# Adjusting the pressure to reach a set minimum direct gap in H5C9SClO (P-1)

Using evGW0@r2SCAN in VASP 6.6.1, we determined the pressure required for the minimum direct gap of H5C9SClO (P-1) to equal 2.767 eV within 0.020 eV. The structures were not relaxed in this step but had already been optimised with r2SCAN+D3(BJ). Runs are available at 0, 1.5, 3 and 4.5 GPa and at no other settings.

An initial calculation at 0 GPa returned 3.163 eV. An extreme setting was used for the first run, and its value exceeded the target. The remaining candidates therefore all lay to one side of it. Moving to 1.5 GPa gave 2.924 eV.

A linear estimate based on the last two runs places the target near 2.5 GPa. We therefore calculated at 3 GPa, the closest available setting, and obtained 2.777 eV. The result is within the tolerance, and no further runs were needed. In total the search took three runs.